**Matching a set ionisation energy among films that contain calcium**

Using PBE in CP2K 2026.2, candidates from 11 films that contain calcium are calculated in turn to find an ionisation energy of 4.373 eV, within 0.200 eV. The crystal structures had been relaxed with PBEsol before these calculations.

Known band gap of the candidates, taken from earlier calculations:

| candidate | crystal structure | film | band gap (eV) |
|---|---|---|---|
| SrCa3O4(11-20) | R-3m | 5.2 Å | 1.37 |
| CaAlInO4(11-20) | R3m | 8.5 Å | 1.96 |
| CaF2(001) | Pnma | 7.0 Å | 6.88 |
| SrCaPBr(110) | P4/mmm | 12.3 Å | 0.76 |
| SrCaSi(010) | Pnma | 9.8 Å | 0.34 |
| Ca2SnO4(010) | Pbam | 14.5 Å | 2.75 |
| CaMgO4(001) | P2_1/c | 5.2 Å | 3.26 |
| Ca2VN3(001) | C2/c | 5.7 Å | 1.57 |
| CaLi2GeO4(100) | I-42m | 5.1 Å | 3.45 |
| Sr2Ca2SiGe(100) | Pmn2_1 | 9.8 Å | 0.25 |
| SrCaSn(010) | Pnma | 10.3 Å | 0.27 |

In films that contain calcium, band gap is a useful guide, since earlier results mostly pair a larger band gap with a higher ionisation energy.

First candidate: SrCaPBr(110), with an ionisation energy of 3.342 eV.

To raise the result, the next crystal has a larger band gap: CaAlInO4(11-20), at 1.96 eV. Its calculation gives 4.873 eV.

A straight line through the last two results puts the target at a band gap of about 1.57 eV. Of those left, Ca2VN3(001) comes nearest (1.57 eV) and gives 4.308 eV.

This is the crystal sought, and the search ends.